Which pressure sets the lattice parameter a of B6AsN5 (Cm) to a given value

Question: at what pressure does the lattice parameter a of B6AsN5 (Cm) reach 9.96 Å, within 0.01 Å? I answered this with PBEsol calculations in VASP. The setting can only take the values 0, 4, 8 and 12 GPa.

I began at 0 GPa and got 10.08 Å. The value so far is too high. Since pressure usually shortens the lattice parameters, the next setting to try is 8 GPa, which gives 10.00 Å. A straight-line estimate through the last two runs gives about 12.0 GPa. Running the nearest setting, 12 GPa, yields 9.97 Å. That is within the tolerance of the target, so the search stops here after three runs.